**On the biaxial strain in the (0001) plane required for a specified band gap in C (P6_3/mmc)**

This section seeks the biaxial strain in the (0001) plane for which C (P6_3/mmc) attains a band gap of 3.69 eV, allowing a deviation of 0.02 eV. The band gap is calculated with PBE using CP2K. Runs were possible at -2, -1, 0, +1 and +2 % only, and the discussion below is confined to these settings.

The search begins at −1 %, where the result is 3.81 eV.

This value is above the target, and a single run does not reveal in which direction the setting should change. A second calculation is therefore made at +1 %, giving 4.00 eV.

Linear estimation from the two latest runs suggests a setting of about −2.3 %. The nearest available choice, −2 %, is calculated next and yields 3.69 eV.

The result agrees with the target of 3.69 eV to within the tolerance, so no further runs are required.